Mg2Zn2SeS3 (P3m1): finding the thickness of a film with (11-20) faces that gives the wanted electron affinity

Target: an electron affinity of 3.058 eV for Mg2Zn2SeS3 (P3m1), within 0.002 eV. To get there, the thickness of a film with (11-20) faces is changed and each run is calculated in VASP 6.6.1 with r2SCAN. The available settings are 3.9, 5.9, 7.9 and 9.9 Å, and no others can be run.

Starting at 9.9 Å, the calculation gives 3.064 eV.

First run used the outermost setting, and the value was too high. That leaves settings on one side only. Next: 5.9 Å, which gives 2.976 eV.

Since the target falls between 5.9 Å and 9.9 Å, the next run is at 7.9 Å, between them: 3.058 eV.

That is within the tolerance of the target, so the search stops here.